The question here is which of 12 crystals that contain aluminium has a minimum direct gap of 0.51 eV, to within 0.10 eV. I calculated the minimum direct gap of the candidates one after another with LDA, using CP2K. The crystal structures were relaxed beforehand with PBEsol. The candidates and their known mean atomic masses are shown in the table below.

| candidate | structure | mean atomic mass (u) |
|---|---|---|
| YSc2AlO6 | P-6m2 | 30 |
| ScAlIn2N4 | P3m1 | 45 |
| ScAlGaN3 | I4mm | 31 |
| Sc3Al2InN6 | C2/m | 32 |
| YSc2AlO6 | R3 | 30 |
| AlGa3In4N8 | P-4 | 50 |
| Sc2AlN3 | Cmc2_1 | 26 |
| Al3In2As5 | R3m | 69 |
| Y2ScAlO6 | P-6m2 | 35 |
| AlGa2As3 | P3m1 | 65 |
| YAlO3 | cubic perovskite | 33 |
| Al5Ga2N7 | R3m | 27 |

Within crystals that contain aluminium, earlier calculations show that the minimum direct gap mostly moves against the mean atomic mass, such that a higher mean atomic mass means a smaller minimum direct gap. The search followed this trend.

The first candidate was Al5Ga2N7, for which I obtained a minimum direct gap of 3.07 eV.

Since the result is above the target, the next candidate was AlGa3In4N8, with a higher mean atomic mass of 50 u. This gave 0.62 eV.

The result lies above the target, which calls for a higher mean atomic mass. I took AlGa2As3, at 65 u, and its calculation gave 0.53 eV.

This agrees with 0.51 eV within the tolerance, so no further candidates needed to be examined.